**Locating a crystal of specified elastic constant C44 among crystals that contain barium**

The 11 crystals that contain barium considered here are calculated one at a time with SevenNet-0 in SevenNet, until one gives an elastic constant C44 of 55.23 GPa within 2.00 GPa. Earlier calculations give the formation energy of every candidate, as set out in the following table.

| candidate | structure | formation energy (eV/atom) |
|---|---|---|
| BaTiO2 | R3m | -2.288 |
| BaHfO2F2 | R3m | -3.424 |
| BaCa3O | Pm-3m | -0.943 |
| Ba2ZrSnO6 | P4/mmm | -2.762 |
| BaSnO3 | cubic perovskite | -2.228 |
| BaSrZrNbO6 | P4mm | -3.004 |
| BaSbO3 | R-3 | -2.068 |
| Ba3CaMg2B3O9F3 | R3 | -3.011 |
| BaIn2AuGe | I4mm | -0.500 |
| BaCaHf2O6 | Fm-3m | -3.346 |
| BaSrTiNbO6 | F-43m | -2.980 |

For crystals that contain barium, earlier calculations indicate that the elastic constant C44 is mostly lower where the formation energy is higher. The selection of candidates follows this trend.

The first calculation, for Ba2ZrSnO6, yields 80.86 GPa. With the result above the target, BaSbO3 follows, having a formation energy of -2.068 eV/atom, which is higher. Its result is 54.32 GPa. As the value meets the target of 55.23 GPa within the tolerance, the search ends with this crystal.